So, for CuAu5Sn6 (R-3): which share of Au replaced by Ag brings its shear modulus to 21.94 GPa, to within 0.50 GPa? We'll work it out with PET-OMAD-S, using UPET 0.3.1. Keep in mind that the choices are 0, 20, 60, 80 and 100 %. We can't do a run at any other setting.

The first run, at 80 %, gives 17.16 GPa. We're under the target. To see which way things go, we try 100 %, and that gives 15.07 GPa. If you draw a straight line through the last two points, it reaches the target near 34 %. So we go to 20 %, the closest available, and get 23.05 GPa. Somewhere between 20 % and 80 % is where we want to be. At 60 %, which lies in that range, we get 20.52 GPa. At this point there's nothing left to try: 20 % and 60 % are neighbours, 21.94 GPa lies between their results, and both are outside the tolerance. The nearer one is 20 %, giving 23.05 GPa. A linear estimate places the target at about 38 %.

Putting all of those runs in one place, in order, gives the following table.

| share replaced (%) | shear modulus (GPa) |
|---|---|
| 80 | 17.16 |
| 100 | 15.07 |
| 20 | 23.05 |
| 60 | 20.52 |